The aim is to find the biaxial strain in the (100) plane that brings the minimum direct gap of BaSrTiSnO6 (Pmmm) to 2.933 eV, to within 0.006 eV. Each run is a calculation with LDA in VASP. Calculations are available only at -1.2, 0, +1.2 and +2.4 %.

Starting at 0 %, the result is 2.971 eV.
That is too high. To find out which way the value moves, a second run is made at +2.4 %, and it gives 2.887 eV.
The last two runs, joined by a straight line, point to about +1.1 %. The nearest setting on offer is +1.2 %. It gives 2.929 eV.
The target is reached within the tolerance, and the search finishes here.